Goal: among 10 crystals that contain cobalt, find one whose maximum atomic spin moment is 2.0 μB within 0.1 μB. Method: PBE calculations in PySCF, one candidate after another. The following table gives the density of states near the Fermi level of the candidates, taken from earlier calculations.

```
candidate          DOS within 0.2 eV of the Fermi level (states/eV per atom)
CoCuAg2 (P-6m2)                                                        0.640
CoMo (CsCl type)                                                       1.114
GdCo5 (P6/mmm)                                                         1.525
FeCo (CsCl type)                                                       0.603
ZnCoNiSn (P4mm)                                                        0.507
TiAlCo2 (P4/mmm)                                                       0.419
CoSi (CsCl type)                                                       0.699
CoPd (CsCl type)                                                       1.505
Fe2CoNi (P4/mmm)                                                       1.157
TiCo2Bi (Heusler)                                                      1.206
```

The choice is guided by earlier results for crystals that contain cobalt. In these, the crystals with a higher density of states near the Fermi level mostly also have a larger maximum atomic spin moment. The first candidate is TiAlCo2. Its maximum atomic spin moment comes out as 0.7 μB. To raise the result, we choose a higher density of states near the Fermi level. The candidate CoSi (0.699 states/eV per atom) gives 0.7 μB. Too low. Following the rule of thumb, we pick CoMo, with a higher density of states near the Fermi level of 1.114 states/eV per atom. The result is 1.6 μB. From the last two results, a straight line points to a density of states near the Fermi level near 1.298 states/eV per atom. TiCo2Bi is nearest among those left, with 1.206 states/eV per atom, and gives 1.1 μB. The result for TiCo2Bi moved away from the target, against the rule of thumb. So the density of states near the Fermi level does not decide everything. The search continues. To raise the result, we choose a higher density of states near the Fermi level. The candidate CoPd (1.505 states/eV per atom) gives 2.1 μB. No further crystals need to be checked, because this result is within the tolerance. This crystal is the one that was looked for.